Calculations with r2SCAN in VASP are used to locate the biaxial strain in its plane at which the mean nearest-neighbour distance of HfSn2SeS5 (single layer) reaches 2.5712 Å to within 0.0010 Å. Runs are limited to -1.5, -0.75, 0, +0.75 and +1.5 %, and no intermediate settings are available.

We begin at -0.75 %, which gives 2.5609 Å. So far the value is too low. It is known that stretching a crystal usually moves its atoms apart. The search therefore moves to +0.75 %, which gives 2.5735 Å.

The target is bracketed by the runs at -0.75 % and +0.75 %. A calculation at 0 %, in between, yields 2.5672 Å. The target of 2.5712 Å falls between the results obtained for 0 % and +0.75 %, two adjacent settings, and both miss it by more than the tolerance. The search therefore ends with +0.75 % as the closest setting, at 2.5735 Å. A straight line through the two results reaches the target near +0.48 %.